For TiCu (P4/nmm), the shear strain between [100] and [001] is varied until the mean nearest-neighbour distance equals 2.5193 Å within 0.0020 Å. Each run is a PBEsol calculation in SIESTA 5.4.2. The accessible settings are limited to 0, +1.5, +3 and +4.5 %.

A first calculation at +3 % returns 2.5332 Å. With the value too high and no direction yet known, the next setting is 0 %. Result: 2.5627 Å. By a linear estimate, the target lies at about +4.4 %. Running at the nearest available setting, +4.5 %, gives 2.5197 Å. The result meets the target of 2.5193 Å within tolerance. The search ends after three runs.